Target: band gap of 0.739 eV ± 0.100 eV among 10 films with (110) faces. Candidates are calculated one by one with PBEsol in the unnamed code.

Known mean nearest-neighbour distances of the candidates, from earlier calculations:

| candidate | crystal structure | film | mean nearest-neighbour distance (Å) |
|---|---|---|---|
| Ac3Pb2(110) | – | 10 Å, Pb at the surface | 3.4095 |
| AlCoCu(110) | I4mm | 10.0 Å | 2.3986 |
| LaAg2(110) | Imma | 4.0 Å | 2.8604 |
| Y2Si2O7(110) | C2/m | 10.7 Å | 1.7370 |
| CdTe(110) | zinc blende | 16.1 Å | 2.7816 |
| Ni3Pd(110) | Pmmm | 6.2 Å | 2.4395 |
| SnSiO4(110) | C222_1 | 15.4 Å | 1.6891 |
| ScPdSb(110) | half-Heusler | 11.1 Å | 2.6605 |
| ScN(110) | zinc blende | 6.8 Å | 2.0243 |
| AlGaInP3(110) | C222_1 | 10.6 Å | 2.3687 |

For films with (110) faces, earlier results link mean nearest-neighbour distance and band gap: where the mean nearest-neighbour distance is larger, the band gap is mostly smaller. This sets the order of the search.

AlCoCu(110) is calculated first and gives 0.000 eV. The result is too low. Moving to a smaller mean nearest-neighbour distance, ScN(110) at 2.0243 Å gives 1.598 eV. Linear estimate: target near mean nearest-neighbour distance 2.2255 Å. AlGaInP3(110), at 2.3687 Å, is closest among those left and gives 0.715 eV. AlGaInP3(110) is within tolerance (0.715 eV). Total: three runs.